The aim was to identify which of 12 crystals of space group I4/mcm had a band gap of 1.01 eV within 0.20 eV. Candidates were calculated one after the other with HSE06@PBE in GPAW 26.7.0. The geometries were taken from an earlier relaxation with r2SCAN.

The previously known mean atomic mass of the candidates is tabulated below.

```
candidate  mean atomic mass (u)
CsHF2                      43.0
KClF4                      25.1
Cs3ZnBr5                   96.0
AlTlTe2                   121.6
SrHfO3                     62.8
InAgI2                    119.1
CaPbO3                     59.1
KBrF4                      32.5
Na3SeO4F                   25.7
KIF4                       40.3
YTlSe2                    112.8
CdPbTe2                   143.7
```

Earlier results for crystals of space group I4/mcm showed that those with a higher mean atomic mass mostly had a smaller band gap. This trend guided the choice of candidates.

We began with Na3SeO4F, which gave 5.65 eV. This result was too high, so a crystal with a higher mean atomic mass was taken next: Cs3ZnBr5, with 96.0 u, gave 4.92 eV. As the result was too high, CdPbTe2 followed, with a higher mean atomic mass of 143.7 u. It gave 0.61 eV. Since the value fell short of the target, the next candidate was chosen with a lower mean atomic mass. The calculation for AlTlTe2 (121.6 u) yielded 1.00 eV. This crystal was accordingly the one sought, and no further candidates were examined after four runs.